**Finding the biaxial strain in the (001) plane that gives a target minimum direct gap for SiGe (zinc blende)**

Target: minimum direct gap of SiGe (zinc blende) equal to 1.465 eV within 0.030 eV, varying biaxial strain in the (001) plane. Method optB88-vdW, code CP2K 2026.2. The setting can only take the values -1.6, -0.8, 0, +0.8 and +1.6 %.

The initial calculation at 0 % gives 1.366 eV. The value is below target. To find the direction, a second run at +0.8 % gives 1.188 eV.

From a linear estimate the target lies at about -0.44 %, so next is -0.8 %, the closest available. It gives 1.448 eV. That is within the tolerance of the target, so the search stops here after three runs.